The question is at which strain along [001] under uniaxial stress the minimum direct gap of Zn3CdHgTe5 (Cm) reaches 0.47 eV, within 0.01 eV. We answer it with PBE+D4 calculations in CP2K. We can only run the calculation at a fixed set of settings, namely 0, +1, +2 and +3 %.

The first run, at 0 %, gives 0.53 eV. So the opening run was at the edge of the range, and it gave too high a value. There is no room to go further out, which means every remaining candidate is on one side. We take +2 % next and get 0.47 eV. That is within the tolerance, so the search ends here, after two runs.